The task is to find, among 11 crystals that contain tin, a crystal whose volume per atom is 24.909 Å³ within 0.600 Å³. We use PET-OMAD-S in UPET and calculate one candidate after the other. For every candidate, the mean atomic mass is known in advance. Here are the values:

| candidate | mean atomic mass (u) |
|---|---|
| Al2Sn (Immm) | 58 |
| GeSn2 (P-3m1) | 103 |
| ZrSnSe4 (P-4m2) | 88 |
| Li4Cd2GeSnS8 (Pm) | 44 |
| SiGeSn (Pmm2) | 73 |
| Si5Ge4Sn (R3m) | 55 |
| SrTiNbSnO6 (F-43m) | 44 |
| SnPb4TeS4 (R3m) | 120 |
| HfSn2 (P6_222) | 139 |
| HfSnN2 (Ima2) | 81 |
| Ge2SnN4 (Imma) | 46 |

To choose the next candidate, we use a trend seen in earlier results for crystals that contain tin: those with a higher mean atomic mass mostly have a larger volume per atom. The first candidate is SrTiNbSnO6, and its volume per atom comes out as 12.427 Å³. We need a higher result, which points to a higher mean atomic mass. GeSn2, with 103 u, gives 30.640 Å³. A straight line through the last two results puts the target at a mean atomic mass of about 84 u. Of the remaining candidates, HfSnN2 (81 u) comes nearest, and it gives 16.606 Å³. From a linear estimate based on the last two runs, the target should lie at a mean atomic mass near 94 u. The closest candidate left is ZrSnSe4, with 88 u. Its result is 24.506 Å³. This lies within the tolerance of the target, so we have found our crystal.